Memo: substitution energy requirement and candidate selection among germanium-doped crystals

Target: a substitution energy of 4.810 eV, within 0.400 eV, among 12 germanium-doped crystals. Each candidate is calculated in turn with HSE06 in the unnamed code.

Known values of the change in volume per atom, from earlier calculations, are as follows.

| candidate | crystal structure | defect | change in volume (%) |
|---|---|---|---|
| ZnCu2SiS4 | Pmn2_1 | Ge-doped, cell of 32 atoms | 0.8 |
| NiSi | P2_13 | Ge-doped, cell of 32 atoms | 0.9 |
| Ga2In5As5P2 | R3m | Ge-doped, cell of 42 atoms | 0.7 |
| TiAl2 | I4_1/amd | Ge-doped, cell of 24 atoms | -0.4 |
| Cu2HgSiTe4 | I-42m | Ge-doped, cell of 40 atoms | 0.5 |
| SnPb3Se4 | Pmn2_1 | Ge-doped, cell of 32 atoms | -0.6 |
| Nb2Si3C5 | P3m1 | Ge-doped, cell of 40 atoms | 2.6 |
| Ti10Ga6C | P-31m | Ge-doped, cell of 51 atoms | -0.2 |
| LiTaO3 | R3c | Ge-doped, cell of 40 atoms | 4.8 |
| Nb2GaC | P6_3/mmc | Ge-doped, cell of 32 atoms | -0.2 |
| Y2O3 | C2/m | Ge-doped, cell of 45 atoms | 3.2 |
| MoBi6O12 | R-3 | Ge-doped, cell of 57 atoms | 0.7 |

As earlier results for germanium-doped crystals show, a larger change in volume per atom usually means a higher substitution energy. Candidates are chosen with this in mind.

First up is Ge-doped NiSi, at 0.610 eV.

Too low. Moving to a larger change in volume per atom, the next candidate is Ge-doped Nb2Si3C5 (2.6 %), which gives 3.079 eV.

The next choice follows a straight line through the last two results, which reaches the target at a change in volume per atom near 3.8 %. Nearest remaining is Ge-doped Y2O3 (3.2 %), with 10.102 eV.

After three runs, the search ends without a candidate. The guiding rule and the data collected place the required change in volume per atom between 2.6 % and 3.2 %, and no remaining untried candidate lies there. Closest result: Ge-doped Nb2Si3C5, with 3.079 eV.